The task is to determine the strain along [001] under uniaxial stress that brings the mean nearest-neighbour distance of Ge5SnN8 (F-43m) to 1.9756 Å ± 0.0005 Å, by calculations with PBE in GPAW 26.7.0. No setting other than -1.6, -0.8, 0, +0.8 and +1.6 % is available for a run.

A first calculation at 0 % yields 1.9864 Å. It is established that stretching a crystal usually moves its atoms apart. With the value so far too high, the search continues at -1.6 %. The result is 1.9759 Å. The result of 1.9759 Å at -1.6 % lies within the tolerance. The search ends after two runs.